Among 11 crystals of space group P-42m, one with a maximum zone-centre phonon frequency without LO shift of 176.18 cm⁻¹, within 20.00 cm⁻¹, was sought. Each candidate was calculated in turn with SevenNet-l3i5 in SevenNet. Values of the bulk modulus were available from earlier calculations for all candidates. They are collected in the table below.

```
candidate   bulk modulus (GPa)
Ga2InSbN4               144.66
TaCuAg2Te4               15.30
Zr2HfGeS8                92.31
Sc3In5N8                126.11
YAl2GaN4                151.86
YAlGa2N4                154.01
ScAl2GaN4               158.50
Si6SnC                   91.87
Si6SnPb                  56.09
Zr2HfGeSe8               80.44
ScAlGa2N4               156.61
```

The choice of the next candidate was guided by earlier results for crystals of space group P-42m: in these, a higher bulk modulus was mostly found together with a higher maximum zone-centre phonon frequency without LO shift. The first candidate was Si6SnPb, with a maximum zone-centre phonon frequency without LO shift of 429.74 cm⁻¹. The value exceeded the target, so the search moved to a lower bulk modulus, taking TaCuAg2Te4 (15.30 GPa). It gave 189.96 cm⁻¹. This was the crystal that had been looked for, and the search ended after two runs.